**Target effective hole mass in crystals that contain caesium**

The aim is to find which of 12 crystals that contain caesium has an effective hole mass of 0.469 mₑ, within 0.100 mₑ. The effective hole mass is calculated for one candidate at a time with PBEsol in VASP. The band gap of each candidate is known from earlier calculations and is listed below.

```
candidate     structure  band gap (eV)
Cs4SnPb3Cl12      Im-3m            1.4
CsK3Se2S4            Cm            1.1
CsNbWO6            Imma            2.8
CsYSe2             R-3m            1.7
Cs4Pb4BrCl11         Pm            3.1
Cs4Sn3PbF12       Im-3m            1.5
CsAuBr2Cl            Cm            0.3
Cs2SrV4O12       P4/mmm            2.6
Cs4HF3            Pm-3m            2.6
Cs2BrF           P4/mbm            4.0
CsNbO3             Amm2            3.6
CsCSN              Pnma            4.2
```

Earlier results for crystals that contain caesium show that those with a larger band gap mostly have a larger effective hole mass. This guides the choice of the next candidate. Starting with CsNbO3, the result is 2.281 mₑ. Above target. Next is CsYSe2, chosen for its smaller band gap (1.7 eV), with the result 0.424 mₑ. The value falls inside the tolerance. This is the crystal the search was for.